Target: a volume per atom of 23.89 Å³ (tolerance 0.09 Å³) for HfTeF2 (P4/mmm), adjusted through the biaxial strain in the (001) plane. Method: PBEsol, VASP. Within this data set, the setting takes the values -2, -1, 0, +1 and +2 % only.

At 0 %, the first calculation yields 23.04 Å³. Because stretching a crystal usually gives it more volume and the present value is too low, setting +1 % was taken next. It gave 23.49 Å³. A linear estimate based on the last two runs gives about +1.9 %. Of the available settings, +2 % is closest. It yields 23.93 Å³. The deviation from the target of 23.89 Å³ is within the tolerance, and the search ends after three runs.